One at a time, 13 crystals of four elements are examined with PBE in FLEUR to find a crystal whose effective electron mass comes to 0.65 mₑ, within 0.04 mₑ. The following table gives the band gap for every candidate, taken from earlier calculations.

```
candidate   structure  band gap (eV)
Mg2HfGeO6          R3           3.77
SrTi2PbO6       Fm-3m           1.90
AlIn2As2P       I-4m2           0.44
LaYSc2O6        P-3m1           3.26
La2LuYO6         P3m1           4.05
ScBiSeO2         Cmcm           0.95
NaAgIBr           R3m           1.93
YSc6InN8         Cmmm           0.46
MgZnCdTe3        P3m1           0.97
BeCdSn2P4         I-4           0.72
Mg2Zn2TeS3       Amm2           1.03
CaCdAsI          Pmm2           1.08
Cs2NaYF6        Fm-3m           6.91
```

For crystals of four elements, earlier work suggests a general tendency: where the band gap is larger, the effective electron mass is mostly larger as well. The search makes use of this.

Beginning with ScBiSeO2, the effective electron mass is found to be 0.55 mₑ. The last result lies below the target, which points to a crystal with a larger band gap. SrTi2PbO6, at 1.90 eV, produces 0.63 mₑ. This crystal is therefore the one sought, and the search ends here.